## Determination of the shear strain between [001] and [110] that gives AlAs (zinc blende) a specified minimum direct gap

Calculations with RS-DDH in the unnamed plane-wave code are used to find the shear strain between [001] and [110] at which the minimum direct gap of AlAs (zinc blende) comes to 2.641 eV, to within 0.010 eV. Structural relaxation had been performed separately, with r2SCAN, before the values reported here were computed. Calculations are available only at 0, +1.5, +3 and +4.5 %.

The first run, at 0 %, gives 2.800 eV. A value that is too high at the very edge of the range leaves only one direction open. Accordingly, +1.5 % is tried next, with a result of 2.730 eV. A linear estimate from the last two runs places the target at about +3.4 %. The run is made at +3 %, the nearest available setting, and gives 2.644 eV. With 2.644 eV at +3 %, the target is met. In total, three runs were needed.